## Target band gap among crystals of space group Pmm2

Which of 9 crystals of space group Pmm2 has a band gap of 3.9 eV, within 0.2 eV? The band gap is calculated with GLLB-SC in GPAW, one candidate at a time. All structures had been relaxed with PBEsol first.

Each candidate's mean atomic mass is known beforehand and given below.

```
candidate   mean atomic mass (u)
CaCdAsI                    88.58
Ta2O5                      63.13
Cd6Te2SeS3                 92.07
BeCd2PbSe4                 94.61
BaSrZr2O6                  50.34
Ba2ZrTiO6                  50.97
BeCd2HgSe4                 93.79
NaScHf2O6                  52.09
CaTi2PbO6                  43.90
```

Among crystals of space group Pmm2, a higher mean atomic mass has mostly gone with a smaller band gap in earlier results, and the choice follows this.

1. For Cd6Te2SeS3, tried first, the band gap comes out at 1.4 eV.
2. The result is too low. NaScHf2O6, with the lower mean atomic mass of 52.09 u, follows and gives 6.1 eV.
3. To come down, the search turns to a higher mean atomic mass: CaCdAsI (mean atomic mass 88.58 u) yields 2.3 eV.
4. Below the target, so a lower mean atomic mass is needed: Ta2O5, at 63.13 u, gives 4.3 eV.

The search closes without a find. Between 63.13 u and 88.58 u, where the results and the guiding rule put the mean atomic mass of the wanted crystal, there is no untried candidate. Of all results, the one for Ta2O5 came closest, at 4.3 eV.